The strain along [0001] under uniaxial stress at which Si5SnC6 (P3m1) has a volume per atom of 11.67 Å³ (tolerance 0.02 Å³) is determined from a series of GFN1-xTB calculations with tblite. Calculations are available only at -2, -1, 0, +1 and +2 %.

An initial calculation at 0 % gives 11.60 Å³. The result is too low. The next setting, +2 %, was taken on the side indicated by the fact that stretching a crystal usually gives it more volume. It gave 11.76 Å³. The straight line through the previous two results meets the target at roughly +0.9 %, so the next run is at +1 %, the closest setting available. It gives 11.68 Å³. This meets the target within the tolerance. No further runs were made.